## A crystal with a chosen ionisation energy among films that contain oxygen

We looked for a crystal among 11 films that contain oxygen whose ionisation energy is 8.72 eV, within 0.10 eV, calculating one candidate at a time using PBE in VASP 6.6.1. The crystal structures were relaxed beforehand with PBEsol, a different method from the one used for the values here. The table lists the band gap of the candidates, as obtained in earlier calculations.

```
candidate       crystal structure                    film  band gap (eV)
BaSrHf2O6(100)              I-42m                  11.6 Å            3.7
HfO2(001)                  rutile                   4.8 Å            2.5
TaBiO4(110)              I4_1/amd                   5.3 Å            3.2
TiGeO4(010)                  Cmmm                  12.9 Å            1.4
LaNbO4(001)                I4_1/a                   8.6 Å            3.9
SiO2(100)                  rutile                   8.4 Å            4.7
MgGeO3(001)                  C2/c                  10.2 Å            2.5
MgSiO3(100)                     –  12 Å, O at the surface            4.6
Cu2O(111)                   Pn-3m                   9.8 Å            0.6
Al2O3(100)                   C2/m                  11.5 Å            4.4
ScPO4(110)               I4_1/amd                   7.0 Å            4.2
```

Among films that contain oxygen, a larger band gap has mostly gone with a higher ionisation energy in earlier results, and the search uses this.

Starting with BaSrHf2O6(100), the calculated ionisation energy is 5.79 eV. The value falls short, which points to a crystal with a larger band gap. Next is MgSiO3(100) (4.6 eV), giving 7.70 eV. The result lies below the target. We therefore moved to a larger band gap and tried SiO2(100) (4.7 eV), which gives 8.66 eV. That settles it. This crystal is the one looked for, after three runs in total.